A search among crystals of space group R3m for a prescribed maximum zone-centre phonon frequency without LO shift

Which of 14 crystals of space group R3m has a maximum zone-centre phonon frequency without LO shift of 375.88 cm⁻¹, within 20.00 cm⁻¹? The candidates are calculated one by one with PET-MAD-S 1.6 in UPET.

Values of the mean nearest-neighbour distance, known from earlier calculations, are tabulated below for all candidates.

| candidate | mean nearest-neighbour distance (Å) |
|---|---|
| TiWSiC | 2.24 |
| GaCuPCl | 2.28 |
| In2TeC | 2.37 |
| HgPbSeS | 2.88 |
| InBSbP | 2.19 |
| Y4GaN5 | 2.17 |
| Hg2AsBr | 2.65 |
| Al3Ga2Sb2As3 | 2.51 |
| In2SbP | 2.63 |
| Ca2TeSe | 2.90 |
| AlIn4As4P | 2.56 |
| Zn4CdTe2S3 | 2.41 |
| Zn5Cd2Te7 | 2.67 |
| ZrTi2MoN4 | 2.15 |

In earlier results for crystals of space group R3m, the mean nearest-neighbour distance and the maximum zone-centre phonon frequency without LO shift mostly move in opposite directions: a larger mean nearest-neighbour distance goes with a lower maximum zone-centre phonon frequency without LO shift. This is used to select candidates.

The first crystal calculated is Zn5Cd2Te7, with the result 200.88 cm⁻¹. As the value falls short of the target, the next candidate is chosen with a smaller mean nearest-neighbour distance. This is In2TeC (2.37 Å), which yields 531.34 cm⁻¹. A straight line through the last two results puts the target at a mean nearest-neighbour distance of about 2.51 Å. Of the remaining candidates, Al3Ga2Sb2As3 comes nearest (2.51 Å), and it gives 374.05 cm⁻¹. This identifies the crystal sought, after three runs.